Finding the strain along [111] under uniaxial stress that gives CoSi2 (fluorite) a chosen Fermi velocity

We ask at which strain along [111] under uniaxial stress the Fermi velocity of CoSi2 (fluorite) reaches 7.48 ×10⁵ m/s, within 0.01 ×10⁵ m/s, and answer with LDA calculations in VASP 6.6.1. We restrict the search to 0, +1, +2 and +3 %, since these are the only settings at which a run is possible.

At 0 %, our first run yields 7.65 ×10⁵ m/s.

Our first choice is the setting at one end of the range, and the result is too high. Only one side is left to search. We continue with +2 %, which gives 7.48 ×10⁵ m/s.

The result matches 7.48 ×10⁵ m/s within the tolerance, which ends the search.